The question was which of 12 films with (10-10) faces that contain nitrogen would give an ionisation energy of 5.28 eV, with a tolerance of 0.10 eV. Candidates were calculated one after the other with r2SCAN in the unnamed code. For each candidate, the mean nearest-neighbour distance was available from previous calculations. These values are listed here.

| candidate | crystal structure | film | mean nearest-neighbour distance (Å) |
|---|---|---|---|
| Mg3N2(10-10) | P6_3/mmc | 12.0 Å | 2.05 |
| InN(10-10) | wurtzite | 12.3 Å | 2.11 |
| In6PN5(10-10) | P31m | 10.9 Å | 2.15 |
| Al3GaIn2N6(10-10) | – | 9 Å, In at the surface | 1.93 |
| CdCN2(10-10) | R-3m | 6.1 Å | 1.45 |
| AcN(10-10) | wurtzite | 14.7 Å | 2.46 |
| Al5GaN6(10-10) | – | 9 Å, Al at the surface | 1.84 |
| Sc2InN3(10-10) | P-3m1 | 5.6 Å | 2.03 |
| AlN(10-10) | wurtzite | 16.3 Å | 1.85 |
| BN(10-10) | wurtzite | 8.8 Å | 1.50 |
| GaIn5N6(10-10) | P31m | 5.2 Å | 2.04 |
| ScGaN2(10-10) | R-3m | 4.5 Å | 1.93 |

Previous results for films with (10-10) faces that contain nitrogen pointed to a lower ionisation energy in those with a larger mean nearest-neighbour distance, and this served as the guide for the search. The search began with In6PN5(10-10). Its ionisation energy was calculated as 5.07 eV. That was too low, so a crystal with a smaller mean nearest-neighbour distance came next: InN(10-10), whose mean nearest-neighbour distance was 2.11 Å. It gave 5.21 eV. With this result close enough to 5.28 eV, the search among the crystals was complete.